## Search over strain along [1-100] under uniaxial stress for a target uniaxial stress in Zn3CdS4 (P3m1)

To find the strain along [1-100] under uniaxial stress at which the uniaxial stress of Zn3CdS4 (P3m1) comes to 2.0 GPa within 0.2 GPa, we ran r2SCAN calculations in the unnamed plane-wave code. Runs were only possible at -2.4, -1.2, +1.2 and +2.4 %.

The search began at -1.2 %. The result was -0.9 GPa.

Because more stretching needs more tensile stress and the last result was too low, the next setting followed directly: +2.4 %. Its run gave 1.9 GPa. This was close enough to 2.0 GPa, which ended the search after two runs.